For In3Sb3Te8Se (Cm), the biaxial strain in the (001) plane was sought at which the in-plane stress equalled 0.401 GPa to within 0.090 GPa. All runs used PET-OMat-S+D3(BJ) in UPET 0.3.1. Only the settings -1.6, -0.8, +0.8 and +1.6 % were available for runs.

Run one was done at +1.6 % and gave 0.812 GPa.
The last result was too high. The next setting, +0.8 %, was chosen on the side indicated by the fact that more stretching needs more tensile stress. It gave 0.434 GPa.
The tolerance was met, and the search ended here.